The in-plane stress of GdBi (rock salt) is to reach 0.97 GPa within 0.09 GPa. The biaxial strain in the (111) plane needed is found by calculations with PET-OMat-S in UPET 0.3.1. Of all settings, only -1.6, -0.8, +0.8 and +1.6 % can be used for runs.

At -1.6 % the value is -0.91 GPa. Current value: too low. Because more stretching needs more tensile stress, the search moves to +0.8 % and obtains 0.42 GPa. By a straight line through the last two runs, the target lies at about +1.79 %. Run at +1.6 %, the nearest available: 0.92 GPa. That matches 0.97 GPa within tolerance, and the search stops here, after three runs.

Runs in chronological order:

| strain (%) | in-plane stress (GPa) |
|---|---|
| -1.6 | -0.91 |
| 0.8 | 0.42 |
| 1.6 | 0.92 |